**Crystals that contain tantalum: which one has the wanted density**

We look for a density of 7.3 g/cm³, within 0.4 g/cm³, among 16 crystals that contain tantalum. One crystal is calculated at a time. The method is PBE, and the program is VASP. Each candidate has a known mean atomic mass. These values are listed here.

```
candidate	structure	mean atomic mass (u)
TaAl3N4	Pm-3m	39.7
ScTa	Pmma	113.0
Ta3Ag	P4/mmm	162.7
Ta2Ru	antifluorite	154.3
Ta4W	I4/mmm	181.5
Ta4O	P6/mmm	148.0
Ta3Si2	P-3m1	119.8
Hf4Ta	Im-3m	179.0
SmTa3Cl2	P3m1	127.4
Sr3Ta	P6_3/mmc	111.0
CsTa3	Cu3Au type	168.9
ZrTa2N4	P2/m	72.7
CsTaAlP3	P-6m2	72.3
TaN	Pmmn	97.5
TaSi3	Cu3Au type	66.3
TaMo2C3	I4mm	68.1
```

Candidates are chosen with one trend in mind. In earlier results for crystals that contain tantalum, those with a higher mean atomic mass mostly show a higher density.

First, Ta4O is calculated. It gives 11.6 g/cm³.

This lies above the target. Next is TaN, whose mean atomic mass is lower, at 97.5 u. Its result is 15.0 g/cm³.

This goes against the rule of thumb. TaN moved the result away from the target. Factors other than the mean atomic mass play a part. Since the value is above the target, the next choice is TaSi3, whose mean atomic mass is lower at 66.3 u. The result is 7.5 g/cm³.

This matches the target of 7.3 g/cm³ within the tolerance. The search ends with this crystal.